Calculations in UPET with PET-OMAD-S are used here. They should find the strain along [001] under uniaxial stress at which Zr2HfN3 (Cm) reaches a volume per atom of 11.64 Å³, within 0.01 Å³. Each run must use one of the listed settings. These are -1.2, 0, +1.2 and +2.4 %.

The first run, at 0 %, gives 11.60 Å³. Here the result is too low. It is known that stretching a crystal usually gives it more volume. Following this, we try +1.2 %. It yields 11.67 Å³. Between 0 % and +1.2 % lies the target, 11.64 Å³. These two settings are neighbours. Yet neither result is within the tolerance. The nearer one is +1.2 %, giving 11.67 Å³. Drawing a straight line between them, the target is reached at about +0.7 %.